## Finding the pressure at which Fe2GeP (P-6m2) reaches a target mean nearest-neighbour distance

The mean nearest-neighbour distance of Fe2GeP (P-6m2) should come to 2.2824 Å, within 0.0020 Å. Calculations in VASP with PBE show at which pressure this happens. Runs are possible only at 0, 2.5, 5, 7.5 and 10 GPa.

Starting at 0 GPa, the calculation returns 2.3069 Å. Because pressure usually brings the atoms closer together, a value that is too high calls for a step toward 2.5 GPa. That run yields 2.2967 Å. The last two runs, joined by a straight line, point to about 6.0 GPa. The next run, at 5 GPa, the nearest available setting, gives 2.2871 Å. The change points the right way but falls short. We continue to 10 GPa and get 2.2695 Å. The linear estimate from the last two runs is about 6.3 GPa. We run at 7.5 GPa, the closest available setting, and get 2.2781 Å. The target, 2.2824 Å, falls between two neighbouring settings, 5 GPa and 7.5 GPa. Neither result lies within the tolerance, so no setting fits. 7.5 GPa comes nearest with 2.2781 Å. By linear interpolation, the target corresponds to about 6.3 GPa.

The table below lists all runs in the order in which they were made.

```
pressure (GPa)  mean nearest-neighbour distance (Å)
0                                            2.3069
2.5                                          2.2967
5                                            2.2871
10                                           2.2695
7.5                                          2.2781
```